Screening crystals that contain cobalt for a wanted formation energy

The question for this entry: which of 13 crystals that contain cobalt has a formation energy of -0.5129 eV/atom, within 0.0300 eV/atom? We calculate the formation energy with LDA in SIESTA, one candidate at a time.

Earlier calculations give the mean nearest-neighbour distance for each candidate, as listed below.

| candidate | structure | mean nearest-neighbour distance (Å) |
|---|---|---|
| Co2Pt2SiGe3 | Pm | 2.3586 |
| CoPtMo2Si2 | R-3m | 2.4060 |
| Co2Ni3Si10 | Immm | 2.2867 |
| Al5Co | R-3c | 2.6463 |
| CoSi2 | fluorite | 2.2881 |
| CoPdSiGe | P4mm | 2.3608 |
| CoPdSi2 | P2_1/m | 2.2888 |
| Ti2Co | antifluorite | 2.4468 |
| CoCu3 | R-3m | 2.4534 |
| Co2PtIrSi4 | Pm | 2.2798 |
| Co2Ag3Ru | P2/m | 2.5673 |
| CoTe2 | CdI2 type | 2.5231 |
| CoAs2 | Pnnm | 2.3116 |

Earlier results tell us that for crystals that contain cobalt, the formation energy is mostly higher when the mean nearest-neighbour distance is larger. That guides the choice here. Our first calculation is for Co2Ag3Ru: 0.4888 eV/atom. The result is above the target. We move to a smaller mean nearest-neighbour distance and pick Co2PtIrSi4 (2.2798 Å), which gives -0.6980 eV/atom. A linear estimate from the last two results points to a mean nearest-neighbour distance of about 2.3246 Å. The closest remaining candidate is CoAs2, at 2.3116 Å. It gives -0.3354 eV/atom. Drawing a straight line through the last two points, we expect the target near a mean nearest-neighbour distance of 2.2960 Å. So we take CoPdSi2 (2.2888 Å) and get -0.6611 eV/atom. No crystal was found in this search. The rule we followed, read together with the values calculated so far, puts the mean nearest-neighbour distance of the wanted crystal between 2.2888 Å and 2.3116 Å. We have no untried candidate in that interval, so the search stops. Of everything computed, CoPdSi2 came nearest, with -0.6611 eV/atom.